The target was a volume per atom of 14.84 Å³, within 0.01 Å³, for PtMo (Pmma), to be reached by choosing the strain along [001] under uniaxial stress. The calculations were done with PBEsol in the unnamed plane-wave code. No runs were possible at settings other than -1, -0.5, 0, +0.5 and +1 %.

At 0 %, the first result was 14.88 Å³. At this point the result was too high. It is known that stretching a crystal usually gives it more volume, so the search moved to -0.5 %. This gave 14.84 Å³. The result matched the target of 14.84 Å³ within the tolerance, and no further runs were made.